## Finding the pressure that gives GaAs (zinc blende) the wanted lattice parameter a

We seek the pressure at which GaAs (zinc blende) attains a lattice parameter a of 5.52 Å to within 0.01 Å, determining it through Tersoff calculations in LAMMPS. Only the settings 0, 2, 4 and 6 GPa are accessible to the calculations, which restricts the comparison to these points.

At 0 GPa, the initial calculation yields 5.65 Å.

The result so far was too high, and since pressure usually shortens the lattice parameters, the next run used 2 GPa, which gave 5.60 Å.

A linear estimate based on the two latest runs gives roughly 5.2 GPa, and the calculation at the closest available setting, 6 GPa, returns 5.52 Å.

This value is within the tolerance of the target, so no further runs were needed, and the search was complete after three runs.